Finding the biaxial strain in the (0001) plane that gives Zn6Te2SeS3 (P3m1) a set volume per atom

Goal: a volume per atom of 23.099 Å³ ± 0.050 Å³ for Zn6Te2SeS3 (P3m1), by varying the biaxial strain in the (0001) plane. Calculations: MACE-MPA-0+D3(BJ), MACE. The search is restricted to the settings -1.6, -0.8, 0, +0.8 and +1.6 %.

The first run, at 0 %, gives 22.845 Å³. Because stretching a crystal usually gives it more volume, a value that is too low calls for +1.6 %. Result: 23.343 Å³.

A linear estimate puts the target at about +0.82 %, so +0.8 % is next and gives 23.092 Å³. The target of 23.099 Å³ is met within the tolerance, and the search stops here.